The task here is to find the pressure that brings the volume per atom of GaAlP2 (P3m1) to 21.305 Å³, with a tolerance of 0.030 Å³. The answer comes from calculations with GFN1-xTB using tblite. Calculations are available only at the following settings: 0, 0.5, 1, 1.5 and 2 GPa.

The search begins at 0 GPa, where the result is 21.922 Å³. The value so far is too high. Since pressure lowers the volume per atom, the next setting should lie on the side this indicates, so we try 1 GPa. It gives 21.600 Å³. A linear estimate from the last two runs puts the target at about 1.92 GPa. The nearest setting we can use is 2 GPa, and it gives 21.315 Å³. With this, the target of 21.305 Å³ is met within the tolerance, and the search is complete.